At what biaxial strain in the (001) plane is the maximum atomic spin moment of CrMoSb4 (P2/m) equal to 2.55 μB, within 0.01 μB? PBEsol calculations in SIESTA give the answer. The available settings are -1.5, -1, -0.5 and 0 %, and no others can be run.

At 0 % the result is 2.65 μB. Starting at the extreme setting left a value that is too high. Every remaining setting lies on one side. The next run uses -1 % and gives 2.59 μB. The last two results, joined by a straight line, hit the target at about -1.67 %. A run at -1.5 %, the nearest setting, gives 2.56 μB. That result is close enough to 2.55 μB. The search stops after three runs.